For VWS4 (P-6m2), the aim was to find the biaxial strain in the (0001) plane at which the strain normal to the plane came to -0.17 %, to within 0.03 %. This was done by calculations with PBE+D3(BJ), using the unnamed code. Calculations could be performed at -1, -0.5, +0.5 and +1 %, and at these settings alone.

The value obtained in the first run, at +1 %, was -0.30 %. So far the result had been too low. It is known that a crystal that is stretched in a plane usually gets thinner across it. The search therefore moved to +0.5 %, and this gave -0.16 %. With this value inside the tolerance, the search was complete after two runs.